## Finding the strain along [010] under uniaxial stress that gives Ga2BP3 (Cmc2_1) a target transverse strain

We run the unnamed code with r2SCAN at several values of the strain along [010] under uniaxial stress until the transverse strain of Ga2BP3 (Cmc2_1) lies within 0.03 % of −0.23 %. The setup permits runs at -1.5, -0.75, +0.75 and +1.5 %. No intermediate or further settings enter the calculation.

At −1.5 %, the first calculation yields 0.27 %. So far the value is too high. We know that a crystal that is stretched in one direction usually shrinks across it. The next run therefore uses +0.75 % and returns −0.13 %. A straight line through the last two runs reaches the target at about +1.31 %. The nearest available setting is +1.5 %, and it gives −0.25 %. The result meets the target of −0.23 % within the tolerance, so the search stops here.